Finding a wanted minimum direct gap among crystals that contain germanium

Question: which of 13 crystals that contain germanium has a minimum direct gap of 0.49 eV, within 0.10 eV? The minimum direct gap is calculated with PBEsol in GPAW 26.7.0, one candidate at a time.

From earlier calculations, the candidates have the following volumes per atom:

<table>
<tr><th>candidate</th><th>volume per atom (Å³)</th></tr>
<tr><td>Ba2ZnGe2O7 (P-42_1m)</td><td>16.22</td></tr>
<tr><td>Si3GeC2 (C222_1)</td><td>13.32</td></tr>
<tr><td>Sc2HfGeO7 (Cm)</td><td>13.46</td></tr>
<tr><td>CsGeI2Br (P4/mmm)</td><td>37.81</td></tr>
<tr><td>HfGe2SnO6 (P4/m)</td><td>12.54</td></tr>
<tr><td>HfCd2GeO6 (R3)</td><td>11.45</td></tr>
<tr><td>SiGe7 (C2/m)</td><td>22.56</td></tr>
<tr><td>ZnGeO2 (Cmc2_1)</td><td>11.53</td></tr>
<tr><td>SiGe5Sn3C9 (P31m)</td><td>13.09</td></tr>
<tr><td>MgAg2GeS4 (I-4)</td><td>21.82</td></tr>
<tr><td>SiGe7 (Cm)</td><td>22.57</td></tr>
<tr><td>Ge2SiN4 (Imma)</td><td>9.45</td></tr>
<tr><td>Si11Ge (Pmm2)</td><td>20.34</td></tr>
</table>

For crystals that contain germanium, earlier results suggest that the minimum direct gap is mostly smaller where the volume per atom is larger, so the choice follows the volume per atom.

First candidate: Ba2ZnGe2O7, with a minimum direct gap of 3.21 eV. To come down, the next choice is CsGeI2Br, whose volume per atom of 37.81 Å³ is larger. It gives 0.24 eV. To go up, the next choice is SiGe7 (Cm), whose volume per atom of 22.57 Å³ is smaller. It gives 0.19 eV. Against the rule of thumb, SiGe7 (Cm) lands further from the target. The volume per atom alone does not decide the result, and the search continues. Since the result falls short of the target, the next candidate is chosen with a smaller volume per atom. This is Si11Ge, with a volume per atom of 20.34 Å³, and its calculation yields 0.55 eV. With 0.55 eV, Si11Ge meets the target of 0.49 eV after four runs.